Locating the thickness of a film with (10-10) faces at which PtTe2 (CdI2 type) attains a target surface energy

At which thickness of a film with (10-10) faces does the surface energy of PtTe2 (CdI2 type) come to 0.422 J/m², within 0.010 J/m²? This question is addressed by PBEsol calculations performed with Quantum ESPRESSO. Runs are available exclusively at 3.5, 7, 10.5 and 14 Å, and no intermediate settings were examined.

The first calculation, at 7 Å, gives 0.542 J/m².

With the result too high and only one point available, the trend cannot be inferred, so we also calculate at 3.5 Å, obtaining 0.425 J/m². The result agrees with 0.422 J/m² to within the tolerance, so the search ends here, after two runs in total.